Calculations with PBEsol, run in GPAW 26.7.0, are used to find the biaxial strain in its plane at which FeCoO4 (single layer) has a mean nearest-neighbour distance of 1.8740 Å to within 0.0010 Å. Runs can be performed only at 0, +1, +2 and +3 %.

At +3 %, the first result is 1.8824 Å. With the result too high and given that stretching a crystal usually moves its atoms apart, the search moves to +2 %: 1.8769 Å. Not yet far enough, so the search continues to +1 %, which gives 1.8718 Å. The target of 1.8740 Å sits between the results for +1 % and +2 %, two neighbouring settings, and neither is close enough. +1 % gives the nearer value, 1.8718 Å. A linear fit between the two suggests about +1.4 %.